**Finding a wanted longitudinal speed of sound among crystals that contain tin**

Among 11 crystals that contain tin, we look for a longitudinal speed of sound of 8.106 km/s, with a tolerance of 0.200 km/s. The longitudinal speed of sound is calculated with r2SCAN in the unnamed plane-wave code, one crystal after another.

For each candidate the mean nearest-neighbour distance is already known from earlier calculations:

| candidate | mean nearest-neighbour distance (Å) |
|---|---|
| Zn6SnO8 (Fm-3m) | 2.10 |
| CsSnI3 (cubic perovskite) | 3.37 |
| TiSnO4 (Cmmm) | 1.98 |
| Mg2SnO4 (spinel) | 2.00 |
| Si4SnC5 (I-4m2) | 1.92 |
| ZnAg2SnS4 (I-4) | 2.40 |
| MnRu5Sn6 (C2/m) | 2.68 |
| Co2IrSn3 (Cmmm) | 2.63 |
| MgSn2As2 (R-3m) | 2.78 |
| SiGeSn2O8 (P2/m) | 1.88 |
| Si3Sn5 (P-43m) | 2.65 |

Earlier work on crystals that contain tin shows that their longitudinal speeds of sound mostly fall as their mean nearest-neighbour distances grow, so the mean nearest-neighbour distance of a candidate is a fair guide to its longitudinal speed of sound.

For Si4SnC5, the first candidate, the longitudinal speed of sound is 10.039 km/s.

Too high, so we pick a larger mean nearest-neighbour distance. For ZnAg2SnS4, with 2.40 Å, we get 4.206 km/s.

A straight line through the last two points reaches the target at a mean nearest-neighbour distance near 2.08 Å. The best match left is Zn6SnO8, with a mean nearest-neighbour distance of 2.10 Å, which gives 6.052 km/s.

We need a higher value, so we choose TiSnO4 with its smaller mean nearest-neighbour distance of 1.98 Å. It gives 8.037 km/s.

The search ends here, since this crystal is the one sought.